For 12 crystals that contain niobium, the Debye temperature is calculated with MACE-MPA-0 in MACE 0.3.16, candidate by candidate, until one reaches 236.11 K within 10.00 K. Values of the volume per atom, known from earlier calculations, are available for every candidate:

| candidate | volume per atom (Å³) |
|---|---|
| TiNb2CN2 (I4mm) | 10.6 |
| ScNbP2 (Pmc2_1) | 15.8 |
| Lu2NbAlO7 (Cm) | 14.4 |
| HfNbWC3 (P3m1) | 11.3 |
| TiNb2 (CdI2 type) | 17.9 |
| ZrNbCN (P4/nmm) | 11.8 |
| NbAlO4 (P2_1/c) | 9.7 |
| HfTiNbN3 (Cmmm) | 10.8 |
| TaNbCr2O8 (C222) | 12.5 |
| ScNbB2 (Pmc2_1) | 12.2 |
| ScNbPb2O6 (Amm2) | 14.5 |
| Nb3CO2 (P-3m1) | 11.3 |

Earlier results for crystals that contain niobium show that those with a larger volume per atom mostly have a lower Debye temperature. The search uses this to choose the next candidate. The first candidate is HfNbWC3, with a Debye temperature of 558.52 K. The result lies above the target. Next is ScNbP2, whose volume per atom of 15.8 Å³ is larger, and the calculation gives 433.44 K. Since the value is above the target, a crystal with a larger volume per atom is chosen next. This is TiNb2, at 17.9 Å³, and it gives 237.91 K. This crystal is the one that was looked for, and the search ends after three runs.